This section looks for one among 15 crystals that contain germanium with a density of states near the Fermi level of 0.467 states/eV per atom, within 0.020 states/eV per atom. Candidates are calculated one at a time with PBE in VASP 6.6.1.

The table below lists the volume per atom of each candidate. These values come from earlier calculations.

| candidate | volume per atom (Å³) |
|---|---|
| Si2GeSn (R3m) | 24.79 |
| BaWGe (P4/nmm) | 29.50 |
| Ga2GeTe2Se2 (I-4m2) | 25.51 |
| ZrTi2MoGe4 (C2/m) | 18.01 |
| SiGe (NiAs type) | 18.34 |
| LiPd2Ge (Heusler) | 14.06 |
| NiPtGe2 (Pmn2_1) | 15.43 |
| V2GeSn (R3m) | 19.56 |
| NbVSiGe (Pmmm) | 15.22 |
| GePbC2 (R3m) | 18.20 |
| LaMn2Ge2C (P4/mmm) | 14.84 |
| CoPdGe2 (P2_1) | 14.64 |
| InNi4Ge (P-6m2) | 13.06 |
| Ge3Sn5Pb2 (Cm) | 33.96 |
| Mg5Ge (R32) | 21.49 |

For crystals that contain germanium, a larger volume per atom mostly goes with a lower density of states near the Fermi level. The search uses this as a guide.

The first candidate is Ga2GeTe2Se2. Its density of states near the Fermi level comes out as 0.408 states/eV per atom.

This lies below the target. A crystal with a smaller volume per atom is tried next: Si2GeSn, at 24.79 Å³. The result is 0.058 states/eV per atom.

The value for Si2GeSn does not follow the rule of thumb. It moved away from the target. Other factors besides the volume per atom matter. The search continues. Since the value falls short of the target, we turn to a crystal with a smaller volume per atom, InNi4Ge (13.06 Å³). Its result is 0.624 states/eV per atom.

A linear estimate from the last two results places the target near a volume per atom of 16.31 Å³. The closest remaining candidate is NiPtGe2 (15.43 Å³). It gives 0.319 states/eV per atom.

By a linear estimate, the target needs a volume per atom of about 14.28 Å³. Among the remaining crystals, LiPd2Ge is closest (14.06 Å³). It gives 0.459 states/eV per atom.

This is the crystal that was looked for. The search ends here.